Looking for a target density of states near the Fermi level among crystals of space group P4/mmm that contain tungsten

The question here is which of 8 crystals of space group P4/mmm that contain tungsten has a density of states near the Fermi level of 0.30 states/eV per atom, within 0.02 states/eV per atom. We calculate the density of states near the Fermi level for one candidate at a time with LAK in VASP. Before these calculations, all structures were relaxed with PBE. Known mean atomic mass of the candidates:

| candidate | mean atomic mass (u) |
|---|---|
| MnFeW2 | 119.62 |
| IrW | 188.03 |
| PtW | 189.46 |
| ReWO6 | 58.26 |
| Ba2TiWO6 | 60.24 |
| NbW3C4 | 86.56 |
| TaCo6W | 89.80 |
| CuW | 123.69 |

For crystals of space group P4/mmm that contain tungsten, earlier results suggest that the mean atomic mass and the density of states near the Fermi level tend to rise together: a higher mean atomic mass mostly means a higher density of states near the Fermi level. That guides which candidate to try.

Our first calculation is for CuW. The result is 0.80 states/eV per atom. Too high, so the next candidate should have a lower mean atomic mass. We take ReWO6 (58.26 u) and get 0.17 states/eV per atom. A linear estimate from the last two results points to a mean atomic mass of roughly 71.76 u. The closest remaining candidate is Ba2TiWO6, at 60.24 u, which gives 0.28 states/eV per atom. This crystal meets the target of 0.30 states/eV per atom within the tolerance, and the search ends.